In this section I look among 12 crystals that contain ruthenium for one whose density is 7.14 g/cm³, to within 0.30 g/cm³. Each candidate was calculated in turn with LAK, using VASP 6.6.1.

For each candidate the mean atomic mass is already known. It is listed in the following table.

```json
[
  {"candidate": "Al2Ru", "structure": "Fddd", "mean atomic mass (u)": 52},
  {"candidate": "IrRuSiGe", "structure": "P4mm", "mean atomic mass (u)": 99},
  {"candidate": "RuGe", "structure": "P2_13", "mean atomic mass (u)": 87},
  {"candidate": "Ta3Ru", "structure": "Fm-3m", "mean atomic mass (u)": 161},
  {"candidate": "TaRu2", "structure": "P6_422", "mean atomic mass (u)": 128},
  {"candidate": "Al2NiRu", "structure": "P4/mmm", "mean atomic mass (u)": 53},
  {"candidate": "TaCo2Ru", "structure": "P4/mmm", "mean atomic mass (u)": 100},
  {"candidate": "Al4Ru3Os", "structure": "Im-3m", "mean atomic mass (u)": 75},
  {"candidate": "IrRu", "structure": "WC type", "mean atomic mass (u)": 147},
  {"candidate": "ScRuGe", "structure": "P-62m", "mean atomic mass (u)": 73},
  {"candidate": "RuAs2", "structure": "Pnnm", "mean atomic mass (u)": 84},
  {"candidate": "TiVRu2", "structure": "Heusler", "mean atomic mass (u)": 75}
]
```

For crystals that contain ruthenium, previous results indicate that the density is mostly higher when the mean atomic mass is higher. This tells me which candidate to take next.

For RuAs2, the first candidate, I obtain 7.93 g/cm³. The result is above the target. Moving to a lower mean atomic mass, I took Al4Ru3Os, at 75 u, which gives 9.15 g/cm³. The result for Al4Ru3Os moved away from the target, contrary to the rule of thumb, so the mean atomic mass is evidently not all that matters. I continue the search nonetheless. Since the value exceeds the target, the next candidate should have a lower mean atomic mass. I chose Al2NiRu (53 u) and obtained 6.85 g/cm³. Al2NiRu meets the target of 7.14 g/cm³ with 6.85 g/cm³, after three runs.